Among 11 crystals of three elements, we look for one with a band gap of 2.44 eV, to within 0.20 eV. Each candidate is calculated in turn, with PBE+D3 in CP2K 2026.2.

Here is the formation energy for each candidate, taken from earlier calculations.

```
candidate,structure,formation energy (eV/atom)
HgPbO3,R32,-0.65
Ga4SbAs3,P-43m,-0.30
PbGeO3,R32,-1.18
KIO3,R3m,-0.86
GeSnSe4,P-3m1,-0.22
Ga3AsP2,P3m1,-0.44
SnSiO4,C2,-1.91
AlB5N6,Amm2,-1.06
RbNa3F4,Pm-3m,-2.65
SiGeSn2,Pm,0.11
AlBN2,P3m1,-1.07
```

The choice is guided by earlier results for crystals of three elements, in which those with a higher formation energy mostly have a smaller band gap.

The first candidate is GeSnSe4, and its band gap comes out as 0.00 eV. Since the result is below the target, we pick AlBN2, with a lower formation energy of −1.07 eV/atom. Result: 4.09 eV. By a linear estimate, the target should sit at a formation energy near −0.73 eV/atom. So we try HgPbO3, whose formation energy of −0.65 eV/atom is closest, and obtain 0.00 eV. A linear estimate from the last two results points to a formation energy of roughly −0.90 eV/atom. The closest remaining candidate is KIO3, at −0.86 eV/atom, which gives 1.84 eV. Going by a straight line through the last two points, a formation energy of about −0.93 eV/atom should hit the target. The nearest candidate left is AlB5N6 (−1.06 eV/atom), giving 2.51 eV. So this is the crystal we wanted, and the search ends here.